## Finding the share of Sb replaced by P at which GaIn3Sb4 (Amm2) reaches a given estimated Vickers hardness

In this exercise we look for the share of Sb replaced by P at which GaIn3Sb4 (Amm2) has an estimated Vickers hardness of 4.62 GPa, within 0.09 GPa. The calculations are done with MACE-MPA-0 in MACE. We are restricted to the settings 0, 25, 50, 75 and 100 %, and no other runs can be performed.

Our first run is made at 25 %, and it gives 2.94 GPa. We are below the target and do not yet know the direction to move in, so we calculate at 75 % as well and get 4.05 GPa. Since the last step helped but fell short, we go on to 100 %, which gives 4.65 GPa. The result is within the tolerance of the target, so we stop here, having made three runs. An interpolation between the runs places the exact value of 4.62 GPa at about 98.7 %.